## Selection by volume per atom among crystals of the NiAs type that contain sulfur

Of 9 crystals of the NiAs type that contain sulfur, the one whose volume per atom equals 26.4 Å³ to within 0.5 Å³ is to be identified. Calculations are done singly, with r2SCAN+rVV10 using VASP.

The following table gives the known mean atomic mass of each candidate.

| candidate | mean atomic mass (u) |
|---|---|
| ScS | 39 |
| CdS | 72 |
| GeS | 52 |
| BeS | 21 |
| SnS | 75 |
| BS | 21 |
| PbS | 120 |
| TiS | 40 |
| NiS | 45 |

Previous results for crystals of the NiAs type that contain sulfur point to a common tendency, namely that a higher mean atomic mass mostly accompanies a larger volume per atom. This informs the choice.

The first calculation, for BS, yielded 10.8 Å³.

The value lies below the target. The next calculation was for PbS, which has a higher mean atomic mass (120 u), and the result was 26.6 Å³.

The result matches the target of 26.4 Å³, so this is the crystal that was looked for. The search took two runs.